## Finding the pressure that gives Al2Ga (I4/mmm) a chosen minimum optical phonon frequency

We look for the pressure at which the minimum optical phonon frequency of Al2Ga (I4/mmm) reaches 104.2 cm⁻¹ within 1.0 cm⁻¹, and answer this with PET-OMAD-S calculations in UPET. Calculations are possible at 0, 2.5, 5 and 7.5 GPa and at no intermediate or further settings.

The first run, at 0 GPa, gives 82.0 cm⁻¹. A first result below the target at the outermost setting leaves only one direction open. The search therefore turns to 2.5 GPa and finds 89.6 cm⁻¹. A straight line through the last two runs reaches the target at about 7.3 GPa. The nearest available setting is 7.5 GPa, and it gives 104.0 cm⁻¹. The result meets the target within the tolerance, and the search stops after three runs.

The following table summarises all of these runs in the sequence in which they are carried out.

| pressure (GPa) | min. optical phonon at Γ (cm⁻¹) |
|---|---|
| 0 | 82.0 |
| 2.5 | 89.6 |
| 7.5 | 104.0 |